Here the question is at what biaxial strain in the (001) plane the mean nearest-neighbour distance of Sc2FeBiO6 (Cm) comes to 1.971 Å within 0.001 Å, and it is answered by PET-OMat-S calculations run in UPET 0.3.1. At -2, -1, 0, +1 and +2 %, and at no other setting, runs could be performed.

The search begins at 0 %, where the result is 1.959 Å. So far the result is too low, and stretching a crystal usually moves its atoms apart. The search therefore moves to +2 %, where the value is 1.971 Å. This lies within the tolerance, so the search ends here.